## A crystal with a set band gap, chosen from crystals of space group I-42d

The band gap of 14 crystals of space group I-42d is calculated one by one with r2SCAN+rVV10 in VASP until one comes within 0.1 eV of 0.6 eV. Structural relaxation had been done earlier, with r2SCAN. The following table lists the candidates and their mean atomic masses, which are already known.

| candidate | mean atomic mass (u) |
|---|---|
| InAgS2 | 72 |
| NaInS2 | 50 |
| SiSn3 | 96 |
| InSn3 | 118 |
| Si2BP | 24 |
| ZnGeAs2 | 72 |
| Sn3Sb | 119 |
| Sn3Bi | 141 |
| BSi2As | 35 |
| NaInO2 | 42 |
| MgSiAs2 | 51 |
| CuPN2 | 31 |
| BSi2Sb | 47 |
| GeSn3 | 107 |

Since earlier results for crystals of space group I-42d show that those with a higher mean atomic mass mostly have a smaller band gap, the mean atomic mass of each candidate offered a guide to where its band gap would lie.

The first result is that of NaInS2: 2.5 eV. With the value too high, a candidate with a higher mean atomic mass follows. Sn3Bi, whose mean atomic mass is 141 u, gives 0.0 eV. The last two results, joined by a straight line, point to a mean atomic mass of about 119 u. Running Sn3Sb (119 u), the nearest remaining, gives 0.0 eV. This is too low, so a crystal with a lower mean atomic mass is next: SiSn3, whose mean atomic mass is 96 u. It gives 0.0 eV. With the value too low, a candidate with a lower mean atomic mass follows. ZnGeAs2, whose mean atomic mass is 72 u, gives 0.6 eV. With this, the search has found the crystal it was looking for after five runs.